Among 12 crystals that contain lithium, the aim is to find one with a bulk modulus of 30 GPa, within 1 GPa, calculating one candidate at a time with PET-OMAD-S in UPET. For each candidate, the formation energy is already known from earlier calculations and is given in the following table.

```
candidate       structure  formation energy (eV/atom)
Rb3LiI4             Pm-3m                       -1.45
Li2InAg           Heusler                       -0.26
Li3Ga2               R-3m                       -0.34
Li3Cu3AsN            Pmmm                        0.10
NaLi7Se4            P-43m                       -1.21
Li2AlGa2As           P3m1                       -0.27
LiCuSb             P6_3mc                       -0.29
Li2Au5               C2/m                       -0.26
Li2Mg3As2Se        P4/mmm                       -0.71
LiAlSi       half-Heusler                       -0.21
Na7LiS4             P-43m                       -1.09
BaLiAs           P6_3/mmc                       -0.98
```

For crystals that contain lithium, earlier results indicate that a higher formation energy usually comes with a higher bulk modulus. The search uses this as a guide. Starting with Rb3LiI4, the calculation gives 12 GPa. To bring the value up, the next candidate is Na7LiS4, whose formation energy is higher at -1.09 eV/atom. The result is 31 GPa. With this result inside the tolerance, the search among crystals ends after two runs.